### A search over the strain along [100] under uniaxial stress for a given volume per atom of Cu2HgGeS4 (I-42m)

We wanted to find the strain along [100] under uniaxial stress at which the volume per atom of Cu2HgGeS4 (I-42m) came to 19.46 Å³, within 0.01 Å³, and answered this with r2SCAN+D3(BJ)+SOC calculations in the unnamed plane-wave code. Only -2, -1, 0, +1 and +2 % were open to calculation, so the answer had to be chosen from among these values.

The search started with a run at 0 %, which gave 19.50 Å³. Given a value that was too high, and given that stretching a crystal usually gives it more volume, the search moved to -1 %. The calculation returned 19.46 Å³. The result was close enough to 19.46 Å³, within the tolerance, and the search stopped here.